Aim of these runs: find the pressure at which the minimum direct gap of Li2WSnO6 (P4/m) comes to 3.730 eV within 0.008 eV. Method: HSE06, program: VASP. The structures were relaxed beforehand with PBEsol, not with the method used here. Runs are possible at 0, 2.5, 5 and 10 GPa only, so I have to work with those points.

The first setting I try is 2.5 GPa. Result: 3.773 eV. Too high, and the direction is unknown after one run. Second run at 0 GPa: 3.727 eV. That is within the tolerance, so I stop here after two runs.